Question: at which biaxial strain in the (0001) plane does the effective hole mass of SrTiO3 (P6_3/mmc) reach 1.483 mₑ, within 0.004 mₑ? Calculations with PBE in CP2K are used to find out. Structures used here were first relaxed at the PBEsol level. Calculations are limited to 0, +1.2, +2.4 and +3.6 %.

First run at +3.6 %: 1.518 mₑ.

With the first run at the end of the range and the result too high, the search can only go one way. +2.4 % comes next and gives 1.483 mₑ. This meets the target of 1.483 mₑ. Search ends.